**The density of crystals of three elements: a search for a set value**

We look for a density of 8.154 g/cm³, within 0.300 g/cm³, among 13 crystals of three elements. Each candidate is calculated separately. The method is HSE06, the unnamed program. The mean atomic mass is already known for every candidate. The table lists it.

| candidate | mean atomic mass (u) |
|---|---|
| NiIrGe2 (Pmc2_1) | 99.04 |
| Mg2NiO3 (Immm) | 25.88 |
| Tl4Bi3Sb (I4/mmm) | 195.78 |
| ZrNb3N4 (Pm-3m) | 53.25 |
| Ti4C3O (R-3m) | 30.44 |
| Pd3PtSi8 (C2/m) | 61.59 |
| SrAuGe3 (I4mm) | 100.50 |
| CdPb5S6 (C2/m) | 111.73 |
| HfNbC (Cm) | 94.47 |
| Hf3TiN4 (Pmmm) | 79.92 |
| CaWO4 (I4_1/a) | 47.99 |
| ScInN2 (P-6m2) | 46.95 |
| Al4RuOs (P2_1/c) | 66.54 |

We choose the next candidate with a rule from earlier results. For crystals of three elements, the density is mostly higher when the mean atomic mass is higher.

We start with Ti4C3O. The result is 5.073 g/cm³. This is too low. So we pick a crystal with a higher mean atomic mass: HfNbC, with 94.47 u. It gives 10.446 g/cm³. The straight line through the last two results reaches the target at a mean atomic mass of about 67.16 u, and Al4RuOs (66.54 u) is closest among those left. It gives 8.001 g/cm³. This is the crystal we want. It took three runs to find it.